## Screening of crystals that contain lead for band gap

Which of 9 crystals that contain lead has a band gap of 0.94 eV, to within 0.09 eV? To answer this, the band gap is calculated for individual candidates in turn, using PBE in FLEUR. The geometries were taken from an earlier relaxation with PBEsol. The mean atomic masses of the candidates are known beforehand and are tabulated below.

```
candidate           mean atomic mass (u)
Cd3PbTe2Se2 (Cm)                   119.7
MgPb2Br6 (P-31m)                   102.0
Sc3Pb (I4/mmm)                      85.5
SrMgMoPbO6 (I-4)                    51.1
Na2SnPb (P6_3/mmc)                  93.0
NaLaPb2O6 (I-42m)                   67.2
HgPbBi2 (P4/mmm)                   206.4
BaZr2PbO6 (Pmm2)                    62.3
Pb2OF5 (C2/m)                       65.7
```

Earlier results for crystals that contain lead show that those with a higher mean atomic mass mostly have a smaller band gap. This guides the choice of the next candidate.

1. The initial candidate is MgPb2Br6, which gives 2.24 eV.
2. To lower the result, the next crystal has a higher mean atomic mass: Cd3PbTe2Se2, at 119.7 u. Its calculation gives 0.87 eV.

The crystal sought has thus been found after two runs.